## Finding the strain along [100] under uniaxial stress at which BaNiSeO (Cmcm) reaches a target transverse strain

Calculations with PBE in VASP were used to determine the strain along [100] under uniaxial stress at which BaNiSeO (Cmcm) attains a transverse strain of 0.205 %, within 0.030 %. Within this study, runs can be made at -1, -0.5, +0.5 and +1 % and at no other setting.

Our initial setting of -1 % gives 0.300 %. At this stage the result was too high. It is known that a crystal that is stretched in one direction usually shrinks across it, so -0.5 % was chosen next, giving 0.141 %. No setting reached the target of 0.205 %. The neighbouring settings -1 % and -0.5 % bracket it, but neither result lies within the tolerance. The closest is -0.5 %, with 0.141 %, and linear interpolation between the two results places the target at about -0.70 %.